Using biaxial strain in the (0001) plane to adjust the minimum direct gap of GaInTeSe (R3m)

Calculations with PBE+D3(BJ) in VASP are used to answer one question: at which biaxial strain in the (0001) plane does GaInTeSe (R3m) reach a minimum direct gap of 0.942 eV, within 0.040 eV? Runs can only be made at -3, -1.5, 0 and +1.5 %.

Our first run is at 0 %. It yields 0.360 eV. Too low. Since one run gives no direction, the next run is at +1.5 %, and it yields 0.206 eV. The last change went the wrong way. The next setting, -1.5 %, lies on the other side and yields 0.640 eV. Drawing a straight line through the last two results, we expect the target near -3.6 %. We run at -3 %, the closest setting available, and obtain 0.938 eV. This is within the tolerance of the target, so the search ends after four runs.